Using PBE in VASP, we searched for the biaxial strain in the (0001) plane at which the volume per atom of SnPb2SeS2 (P3m1) came to 27.216 Å³, within 0.020 Å³. The only settings at which runs could be carried out were -0.5, 0, +0.5 and +1 %.

The first setting tried was 0 %, and the result was 27.358 Å³.
At this point the value was too high. From physics, stretching a crystal usually gives it more volume. Following this, -0.5 % was run next and gave 27.220 Å³.
Since this lay within the tolerance, no further runs were needed, and two runs had been made in total.